Finding the number of layers that gives ZrSe2 (CdI2 type) a target band gap

We want the band gap of ZrSe2 (CdI2 type) to come to 0.273 eV, give or take 0.008 eV, and we look for the number of layers that does this. Each run is a PBE+rVV10L calculation in VASP. The available settings are 1, 2, 3 and 4 layers, and no others can be used for a run.

Our first calculation is at 2 layers. It gives 0.334 eV. Too high. With only one point we do not yet know which way to move, so we run at 1 layer and get 0.423 eV.

That step took us the wrong way. At 3 layers, on the opposite side, the result is 0.294 eV. That step helped but did not reach the target, so we continue to 4 layers and get 0.272 eV. This is close enough to 0.273 eV, so the search is complete after four runs.